This section seeks, among 10 films with (11-20) faces, a crystal whose ionisation energy equals 5.5 eV to within 0.1 eV, with each candidate calculated in turn using PBEsol as implemented in GPAW. Before these calculations were carried out, the crystal structures had been relaxed with a different method, PBE. Earlier calculations have already provided the band gap for every candidate, and these values are collected below.

```
candidate        crystal structure    film  band gap (eV)
GeSn2C(11-20)                  R3m   6.0 Å          0.170
CsKBr2(11-20)                 R-3m   9.9 Å          3.789
AlBiO3(11-20)                  R3c   5.4 Å          2.407
GaInAs2(11-20)                P3m1   8.4 Å          1.109
GaInSbP(11-20)                 R3m   4.3 Å          1.583
Ga2AsP(11-20)                 P3m1   7.9 Å          1.567
InBPN(11-20)                   R3m  10.2 Å          0.230
ZnHgBiBr(11-20)               P3m1   4.7 Å          1.348
CdSnSb2(11-20)                 R3m   4.7 Å          0.736
Ga3Sb2As(11-20)               P3m1   4.3 Å          1.157
```

The choice of candidates is guided by earlier results for films with (11-20) faces, in which the ionisation energy is mostly higher where the band gap is larger.

The first crystal calculated is GaInSbP(11-20), which gives 5.2 eV.

The result is too low, so a candidate with a larger band gap is needed, and AlBiO3(11-20), at 2.407 eV, gives 5.0 eV.

With AlBiO3(11-20), the result moves away from the target rather than towards it, indicating that the band gap is not the whole story. The search continues with the remaining candidates. With the value too low, the next choice is CsKBr2(11-20), which has a larger band gap of 3.789 eV and gives 5.5 eV.

With this result, the crystal in question is identified as the one that was sought, after three runs in total.